The question is which of 10 films that contain tellurium has an ionisation energy of 4.713 eV, within 0.050 eV. The ionisation energy is calculated with PBEsol in the unnamed plane-wave code, one candidate at a time.

Earlier calculations give the mean nearest-neighbour distance for every candidate. The table lists them.

| candidate | crystal structure | film | mean nearest-neighbour distance (Å) |
|---|---|---|---|
| ZnBe2CdTe3Se(010) | Cm | 8.2 Å | 2.371 |
| Mg5Zn10Te9Se6(100) | – | 11 Å, Se at the surface | 2.532 |
| CdHgTeSe(11-20) | R3m | 6.7 Å | 2.645 |
| Mg2Zn4Te3S3(010) | Cm | 6.2 Å | 2.365 |
| TeO2(101) | P4_12_12 | 8.1 Å | 1.906 |
| Cd6TeS5(100) | C2 | 18.9 Å | 2.520 |
| CdPbTe2(11-20) | R-3m | 6.7 Å | 2.912 |
| GeTe2O6(010) | P2_1/c | 10.3 Å | 1.892 |
| Zn2CdHg2Te5(010) | Imm2 | 8.9 Å | 2.679 |
| MgTe(10-10) | NiAs type | 18.1 Å | 2.921 |

Guide for the search: earlier results for films that contain tellurium. In these, the ionisation energy is mostly lower where the mean nearest-neighbour distance is larger. The first candidate is ZnBe2CdTe3Se(010). Its ionisation energy comes out as 5.534 eV. The last result is too high. A crystal with a larger mean nearest-neighbour distance is next. This is Zn2CdHg2Te5(010), with a mean nearest-neighbour distance of 2.679 Å. It gives 5.000 eV. A linear estimate from the last two results gives a mean nearest-neighbour distance of about 2.845 Å. The closest remaining candidate is CdPbTe2(11-20), with 2.912 Å. Its result is 4.610 eV. After three runs, the search is closed without a result. By the guiding rule and the values obtained, the wanted crystal should have a mean nearest-neighbour distance between 2.679 Å and 2.912 Å. No remaining candidate has a mean nearest-neighbour distance in that range. The nearest value came from CdPbTe2(11-20), at 4.610 eV.